# Solution: picking one of the crystals that contain bromine with a set formation energy

From 10 crystals that contain bromine, find one with a formation energy of -1.3832 eV/atom, to within 0.0500 eV/atom. Candidates are calculated singly with PET-OMat-S+D3(BJ) in UPET 0.3.1.

Given data: the volume per atom of every candidate, taken from earlier calculations.

| candidate | structure | volume per atom (Å³) |
|---|---|---|
| BiSbS2Br2 | Pmn2_1 | 26.508 |
| ZnCdBrN | R3m | 16.624 |
| CsHgBr3 | P6_3mc | 35.489 |
| Rb2SnPbBr6 | P4/mmm | 40.083 |
| H2C9S2Br2N2 | P-1 | 14.184 |
| SbSBr | Pnma | 26.118 |
| Sc2PBrCl2 | P2/m | 27.061 |
| Mg2PbI3Br3 | Pm | 32.618 |
| CdBr2 | R-3m | 29.203 |
| Cs2GePbBr6 | Fm-3m | 37.615 |

Among crystals that contain bromine, a larger volume per atom has mostly gone with a lower formation energy in earlier results, so the search uses this as a guide.

Starting with CdBr2, the result is -1.1202 eV/atom. The result lies above the target, so Mg2PbI3Br3, whose volume per atom is larger at 32.618 Å³, is tried. It gives -1.3695 eV/atom. Match found. The search is complete after two runs.